### A target energy above the bulk among sheets that contain platinum

Among 12 sheets that contain platinum, we look for one with an energy above the bulk of 0.435 J/m², to within 0.009 J/m². Candidates are calculated one after another with PET-OMat-S+D3(BJ) in UPET. The following table lists the layer spacing of each candidate, known from earlier calculations.

| candidate | form | layer spacing (Å) |
|---|---|---|
| Pt3SnS8 | 2 layers | 5.024 |
| HfPtS4 | 2 layers | 5.711 |
| PtSn2Se4S2 | 2 layers | 5.683 |
| PtSnS4 | 3 layers | 5.275 |
| Pt4SeS7 | 2 layers | 4.803 |
| Pt2Sn2SeS7 | 2 layers | 5.475 |
| PtS2 | 4 layers | 4.723 |
| PtSnSe3S | 4 layers | 5.360 |
| PtO2 | 2 layers | 4.254 |
| TiPtSnSe6 | 3 layers | 5.752 |
| PtSnSe2S2 | 3 layers | 5.327 |
| Pt3Se5S | 3 layers | 4.936 |

Within sheets that contain platinum, earlier results show that candidates with a larger layer spacing mostly have a lower energy above the bulk. The next candidate is chosen accordingly.

Pt3SnS8 is calculated first and gives 0.502 J/m².

The last result is too high, so the next candidate has a larger layer spacing: PtSnSe2S2, with 5.327 Å. It gives 0.508 J/m².

The rule of thumb fails for PtSnSe2S2, whose result moved away from the target. So the layer spacing is not sufficient as a guide, and the search proceeds. To lower the result, PtSn2Se4S2 is taken next, with a larger layer spacing of 5.683 Å. It gives 0.438 J/m².

This crystal meets the target 0.435 J/m² within the tolerance, so it is the one sought. The search ends after three runs.